Search over biaxial strain in the (001) plane for a wanted density of Si5Sn (Imm2)

Sought: the biaxial strain in the (001) plane at which Si5Sn (Imm2) has a density of 3.371 g/cm³, within 0.006 g/cm³. Calculations with PBEsol in VASP. Only the settings -3, -2, -1 and 0 % are available for runs.

At 0 % the value is 3.249 g/cm³. Current value: too low. Because stretching a crystal usually lowers its density, the search moves to −1 % and obtains 3.288 g/cm³.

By a straight line through the last two runs, the target lies at about −3.1 %. Run at −3 %, the nearest available: 3.368 g/cm³. That matches 3.371 g/cm³ within tolerance, and the search stops here, after three runs.